Our target is a lattice parameter a of 4.07 Å for AuBr (P4_2/ncm), within 0.01 Å. We vary the share of Au replaced by Pt and calculate each setting with rev-vdW-DF2 in VASP 6.6.1. We restrict the search to 0, 6.25, 12.5 and 25 %, since the setup allows runs at these settings only.

At 6.25 %, the first calculation yields 4.12 Å. Since the value is too high and one point gives no direction, we make a second run at 12.5 %. It yields 4.07 Å. This lies within the tolerance, and the search closes after two runs.